**Al (P6_3/mmc): density against pressure**

Target: density of Al (P6_3/mmc) equal to 2.86 g/cm³ ± 0.01 g/cm³, varying the pressure. Method: LDA, run in VASP. Only the settings 0, 1.5, 3 and 6 GPa can be computed.

Starting at 0 GPa, the result is 2.81 g/cm³.

Present result: too low. Relevant relation: pressure raises the density. Next setting: 1.5 GPa. Result at 1.5 GPa: 2.85 g/cm³.

The tolerance is met, and no further runs are needed. The search took two runs.